Target: a volume per atom of 10.45 Å³ ± 0.04 Å³ for SiC (zinc blende). Runs with PBEsol in the unnamed plane-wave code vary the pressure until the target is met. Runs are possible only at -2, 0, 2.1 and 22.5 GPa.

Starting at 0 GPa, the calculation returns 10.34 Å³. With the value too low, the search turns to -2 GPa, because pressure lowers the volume per atom. The run gives 10.43 Å³. The result is close enough to the target of 10.45 Å³. The search stops here.